Which of 13 crystals that contain aluminium has a Young's modulus of 206 GPa, within 7 GPa? I calculate the Young's modulus with PBEsol in the unnamed plane-wave code, one candidate at a time. I list below the formation energy of each candidate, as known from earlier calculations.

| candidate | formation energy (eV/atom) |
|---|---|
| AlGaInAs3 (Imm2) | -0.301 |
| Al3Pd5 (Cmmm) | -0.813 |
| Al2In4P3N3 (Cm) | -0.209 |
| AlIn2SbAs2 (Cm) | -0.193 |
| Al3Co4Si (R3) | -0.530 |
| AlIrWMo (Pmmm) | -0.259 |
| Al3GaIn2Sb6 (P3m1) | -0.079 |
| AlGa3P2N2 (Cm) | -0.409 |
| GaAlP2 (Pmc2_1) | -0.485 |
| AlGa3InAs5 (R3m) | -0.295 |
| Al3Ni4Ge (Im-3m) | -0.556 |
| Y3ScAl4In4N12 (P3m1) | -0.866 |
| AlGa3Bi3P (Pmm2) | 0.000 |

In earlier results for crystals that contain aluminium, the Young's modulus mostly falls as the formation energy rises, so a higher formation energy points to a lower Young's modulus. I picked candidates on that basis. AlIrWMo comes first, and its Young's modulus is 285 GPa. Too high, so next comes AlGa3Bi3P with a higher formation energy of 0.000 eV/atom, giving 62 GPa. A linear estimate from the last two results points to a formation energy near -0.167 eV/atom. The closest remaining candidate is AlIn2SbAs2, at -0.193 eV/atom, which gives 70 GPa. The result is too low. I move to a lower formation energy and try Al2In4P3N3 (-0.209 eV/atom), which gives 112 GPa. I am ending the search without a match. From the results so far and the rule that guided the search, the crystal I want should have a formation energy between -0.259 eV/atom and -0.209 eV/atom, but none of the untried candidates falls in that range. The closest result was that of AlIrWMo, at 285 GPa.